## Finding the share of Ti replaced by Zr that gives Ti2PTe2 (single layer) a chosen density of states near the Fermi level

Our task is to find the share of Ti replaced by Zr at which Ti2PTe2 (single layer) has a density of states near the Fermi level of 0.38 states/eV per atom, within 0.01 states/eV per atom. Calculations with PBEsol, run in VASP, will answer it. The choice is restricted to 0, 25, 50, 75 and 100 %, since these are the only settings at which a run can be made.

We begin at 50 % and obtain 0.45 states/eV per atom. We are above the target, and one run cannot show the way. A second run, at 75 %, gives 0.42 states/eV per atom. We moved in the right direction, but too little. The next run, further on at 100 %, gives 0.38 states/eV per atom. That is close enough to the target of 0.38 states/eV per atom, so we stop.